Using PBEsol in GPAW, we search for the biaxial strain in the (111) plane that gives Sr2ZrTiO6 (Fm-3m) a mean nearest-neighbour distance of 2.1373 Å, within 0.0008 Å. At settings other than -2, -1, 0, +1 and +2 %, no runs could be done.

At −1 %, the first calculation gives 2.1260 Å. Up to this point the value was too low. It is known that stretching a crystal usually moves its atoms apart, so the search moved to 0 % and obtained 2.1378 Å. The difference from the target is within the tolerance, and the search was complete after two runs.